We look for a crystal among 10 crystals that contain aluminium with a volume per atom of 22.928 Å³, to within 0.600 Å³. Each candidate is calculated separately, using LDA in CP2K 2026.2.

The table below lists the mean atomic mass of each candidate, which is already known.

| candidate | structure | mean atomic mass (u) |
|---|---|---|
| AlIn3Se4 | I-42m | 86 |
| ZnAl2Se4 | spinel | 62 |
| Al2TeSe2 | R3m | 68 |
| Zn2AlAgS3O | Cm | 47 |
| Al4SbAsP2 | Pmm2 | 46 |
| Al3Cu | Cmmm | 36 |
| AlCuTe2 | Amm2 | 86 |
| ScAl3N4 | Pm-3m | 23 |
| AlGaInN3 | P2_1 | 42 |
| YSc2Al2N5 | R-3m | 30 |

Among crystals that contain aluminium, a higher mean atomic mass has mostly gone with a larger volume per atom in earlier results, and the search uses this to choose the next candidate.

For the first candidate, AlCuTe2, the calculation gives 24.218 Å³. That is too high, so the next candidate has a lower mean atomic mass: Al2TeSe2, with 68 u. It gives 22.576 Å³. This is the crystal the search was looking for.